# Screening films that contain copper for a target work function

Using GPAW with PBEsol, the workflow calculates the work function of 12 films that contain copper one by one until it finds a value of 4.62 eV, within 0.02 eV.

Each candidate's mean nearest-neighbour distance has been calculated before, and the table below summarizes these results.

| candidate | crystal structure | film | mean nearest-neighbour distance (Å) |
|---|---|---|---|
| ZnCu2(100) | I4/mmm | 6.6 Å | 2.469 |
| CrCuS2(11-20) | R3m | 3.5 Å | 2.221 |
| ZrCu2P2(0001) | P-3m1 | 18.3 Å | 2.334 |
| In4CuAg(100) | I422 | 13.5 Å | 2.732 |
| CuS(0001) | P6_3/mmc | 5.4 Å | 2.180 |
| TiCu(001) | P4/nmm | 5.8 Å | 2.556 |
| TiCu2Au(110) | P4/mmm | 4.5 Å | 2.545 |
| Al6Cu(100) | C2/m | 5.6 Å | 2.705 |
| CuAuSn2(11-20) | P-3m1 | 6.3 Å | 2.648 |
| AlCu(10-10) | R-3m | 6.4 Å | 2.490 |
| Zr2Cu(110) | I4/mmm | 9.0 Å | 2.743 |
| Al2Cu(101) | I4/mcm | 3.8 Å | 2.469 |

The choice is guided by earlier results for films that contain copper, where the work function is mostly smaller when the mean nearest-neighbour distance is larger.

For TiCu(001), the first crystal calculated, the work function is 4.24 eV. The result falls short of the target, so the search moves to ZrCu2P2(0001), whose mean nearest-neighbour distance of 2.334 Å is smaller. It gives 4.60 eV. This crystal is therefore the one the search was looking for, and the search ends after two runs.